# A target Young's modulus: choosing among crystals of space group Pm

We look for a Young's modulus of 228 GPa, within 8 GPa, among 10 crystals of space group Pm, calculating one candidate at a time with PET-OMAD-S in UPET.

Earlier calculations give the formation energy of each candidate:

```
candidate,formation energy (eV/atom)
HfSi4GeN8,-1.0329
Ag3AuHg4Te4I4,-0.1886
NaLaAl2As2,-0.4807
ZrTi2NbSi8,-0.6542
AlIn5As3P3,-0.2362
Al6AsN5,-1.0743
Si3Sn4C,0.2421
Zn3HgTeSe2S,-0.4685
AlGaAsP,-0.4214
Ag6AsPTe8,0.0824
```

For crystals of space group Pm, earlier results suggest that the Young's modulus is mostly lower when the formation energy is higher. We let this guide the search. First comes Ag3AuHg4Te4I4: 19 GPa. This lies below the target. A crystal with a lower formation energy comes next, namely HfSi4GeN8 (-1.0329 eV/atom), and the result is 141 GPa. That is too low, so the next crystal should have a lower formation energy: Al6AsN5, with -1.0743 eV/atom. It gives 230 GPa. This is the crystal we were looking for.